We look for the pressure at which AuO2F6 (P-1) has a lattice parameter c of 5.07 Å, within 0.01 Å, using r2SCAN+D3(BJ) calculations in VASP. Calculations are available only at the following settings: 0, 1.5, 3 and 4.5 GPa.

A first calculation at 4.5 GPa yields 4.84 Å. The value so far is too low. Since pressure usually shortens the lattice parameters, the next run moves to 3 GPa, which gives 4.90 Å. The last two runs, joined by a straight line, point to about -1.2 GPa. The run at 0 GPa, the nearest setting, gives 5.07 Å. The result is close enough to the target of 5.07 Å, and the search stops here.

The table below lists every run described above, in the order in which it was made.

| pressure (GPa) | c (Å) |
|---|---|
| 4.5 | 4.84 |
| 3 | 4.90 |
| 0 | 5.07 |